The question is at which pressure the change in volume per atom of Ba2SrZr2SnO9 (P3m1) reaches −2.16 %, within 0.30 %, and rigid-ion Morse calculations in LAMMPS are used to find it. The calculations can only be done at 4, 8, 12 and 16 GPa, not at values in between.

Starting at 16 GPa, the calculation yields −7.46 %. The first run used the setting at the very end of the range, and its result was too low, so the search continued with the settings on the only side left, beginning with 8 GPa. It gave −4.15 %. A straight line through the last two runs reaches the target at about 3.2 GPa. The nearest available setting is 4 GPa, which gives −2.21 %. That falls within the tolerance, so no further runs are needed.